### Search over biaxial strain in the (0001) plane for the wanted density of Zr5CuPb3 (P6_3/mcm)

For Zr5CuPb3 (P6_3/mcm), we are looking for the biaxial strain in the (0001) plane that gives a density of 9.664 g/cm³ within 0.010 g/cm³. Each run is a PBE calculation in the unnamed plane-wave code. We can carry out the calculations at -1, -0.5, 0, +0.5 and +1 %, and at no other settings.

First up is the run at 0 %, which gives 9.524 g/cm³.

Our current value is too low, and stretching a crystal usually lowers its density. That tells us which side to search, so the next setting was -1 %, giving 9.664 g/cm³. This meets the target: -1 % gives 9.664 g/cm³, after two runs.